## Screening crystals of two elements by minimum direct gap

Calculations with MS-B86bl in VASP 6.6.1 are run on 11 crystals of two elements, one after the other, until one has a minimum direct gap of 7.6 eV within 0.3 eV.

The table below lists the volume per atom of each candidate from earlier calculations.

```
candidate    structure  volume per atom (Å³)
SiSn              P3m1                  27.6
SiGe              P3m1                  21.4
CdTe       zinc blende                  35.6
BeO        zinc blende                   7.0
CdBr2         fluorite                  29.0
CdS           wurtzite                  26.1
SiO2            C222_1                  16.0
BeO           P4_2/mnm                   7.3
SiC               P3m1                  10.5
SrS3              Aea2                  26.8
WO3             P6/mmm                  15.3
```

The choice is guided by earlier results for crystals of two elements. In these, the minimum direct gap is mostly smaller where the volume per atom is larger. First candidate: WO3. Result: 1.5 eV. Too low. Next is BeO (zinc blende), whose volume per atom is smaller at 7.0 Å³. The result is 7.9 eV. This crystal is the one that was looked for.